**Biaxial strain in the (10-10) plane as a control on the band gap of SiGe3 (R3m)**

At which biaxial strain in the (10-10) plane would the band gap of SiGe3 (R3m) come to 0.800 eV, within 0.009 eV? We answered this with HSE06 runs in VASP 6.6.1. The structures had been relaxed beforehand with PBE. The search was limited to the settings for which runs were possible, namely -3, -2, -1 and 0 %.

Starting at 0 %, we obtained 0.886 eV.

Because the first run, at an extreme setting, already gave a value that was too high, the search could only move in one direction. -1 % came next and gave 0.864 eV.

The direction was right but the step too small, so we tried -2 %. This gave 0.801 eV.

This was within the tolerance, and the search ended after three runs.